### Locating the biaxial strain in the (001) plane at which Li2GaRh (F-43m) attains a given density

Using UPET with PET-OMat-S, we determine the biaxial strain in the (001) plane at which the density of Li2GaRh (F-43m) comes to 5.826 g/cm³, allowing a tolerance of 0.010 g/cm³. Runs are limited to -3, -1.5, 0, +1.5 and +3 %, and no intermediate settings are available.

At 0 %, the starting point, the result is 5.737 g/cm³.
Physically, stretching a crystal usually lowers its density. As the value so far is too low, the next run was made with −1.5 %, which yields 5.787 g/cm³.
From the last two runs, a linear estimate puts the target at roughly −2.7 %. The run at −3 %, the nearest available setting, gives 5.829 g/cm³.
The deviation from the target is now within the tolerance. In all, three runs were made.